Searching crystals of space group Immm for a given band gap

The runs below search 11 crystals of space group Immm for one whose band gap is 1.43 eV, allowing 0.10 eV either way. Each run covers one candidate and uses PBEsol in CP2K 2026.2.

Previous calculations provide the mean nearest-neighbour distance of each candidate. They are summarised in the table below.

| candidate | mean nearest-neighbour distance (Å) |
|---|---|
| Ca2MgPd2 | 2.85 |
| MgZn3Cl8 | 2.41 |
| Zr2HfSiO8 | 1.92 |
| Ca2ZnO3 | 2.24 |
| LiC | 1.72 |
| Hf2TiO6 | 2.11 |
| PtRu3 | 2.56 |
| HfSiSn2O8 | 1.92 |
| AlRu3 | 2.51 |
| HfSiGe2O8 | 1.86 |
| Hf2GeO6 | 2.12 |

Among crystals of space group Immm, earlier results suggest that the band gap mostly falls as the mean nearest-neighbour distance rises. The search uses this to choose the next candidate.

1. Hf2GeO6 is calculated first, with a result of 0.84 eV.
2. Too low, so the next choice is Zr2HfSiO8, whose mean nearest-neighbour distance is smaller (1.92 Å). The result is 2.43 eV.
3. By a linear estimate from the last two results, the target corresponds to a mean nearest-neighbour distance near 2.05 Å. The closest remaining candidate is Hf2TiO6 (2.11 Å), which yields 1.75 eV.

This search did not find a matching crystal in three runs. Its results, read together with the search rule, place the wanted mean nearest-neighbour distance between 2.11 Å and 2.12 Å. No untried candidate has a mean nearest-neighbour distance within those bounds. The closest value obtained was 1.75 eV, for Hf2TiO6.